# Progress report: searching crystals of space group Imm2 that contain sulfur for a given formation energy

The task is to find, among 13 crystals of space group Imm2 that contain sulfur, a crystal whose formation energy is −1.11 eV/atom to within 0.04 eV/atom. Each candidate is calculated separately using VASP 6.6.1 with PBEsol.

For every candidate I already have the mean atomic mass, given in this table.

```
candidate,mean atomic mass (u)
MgZn4Se4S,63.4
MgHg4Se4S,117.5
CdHg2Se2S,117.3
MgZn2S3,41.9
Hg3SeS2,124.1
MgCd4Se4S,82.2
Hg5Te4S,154.5
Ti2SeS,51.7
Zn2BeSeS2,47.1
Mg5TeSeS3,42.4
Cd2HgS3,86.9
Na5LiS3,24.2
Zn4CdSe4S,72.2
```

Among crystals of space group Imm2 that contain sulfur, earlier results show that a higher mean atomic mass mostly goes with a higher formation energy. I let this guide which candidate to try. First I calculated CdHg2Se2S, and the formation energy is −0.32 eV/atom. Above target, so the next candidate is MgZn2S3, with a lower mean atomic mass of 41.9 u. It gives −1.00 eV/atom. A straight line through the last two results puts the target at a mean atomic mass of about 29.7 u. Of the remaining candidates, Na5LiS3 comes nearest (24.2 u), and it gives −1.09 eV/atom. This crystal is the one that matches the target of −1.11 eV/atom, so the search is complete.